The target is a band gap of 2.51 eV, within 0.10 eV, and the candidates are 10 crystals of space group I-4m2. Calculations with r2SCAN in GPAW are run for one of them at a time. Each candidate's mean atomic mass is known in advance. Here they are.

```
candidate,mean atomic mass (u)
AlGa2P2N,40.40
LuCoCuP2,71.88
In3As2N,84.72
Si2GeSnC2,45.26
In2GeS4,61.50
AlIn2Sb3,103.65
TiSnO4,38.43
CdPbSeS,107.66
ScNbO4,33.64
InPbBiTe4,148.77
```

In earlier results for crystals of space group I-4m2, the mean atomic mass and the band gap mostly move in opposite directions: a higher mean atomic mass tends to come with a smaller band gap. This informs which candidate we take.

First we calculate AlGa2P2N and obtain 1.05 eV.

Since the value is too low, we pick a candidate with a lower mean atomic mass. That is ScNbO4, at 33.64 u, which yields 2.53 eV.

The search is complete after two runs, since this crystal meets the requirement.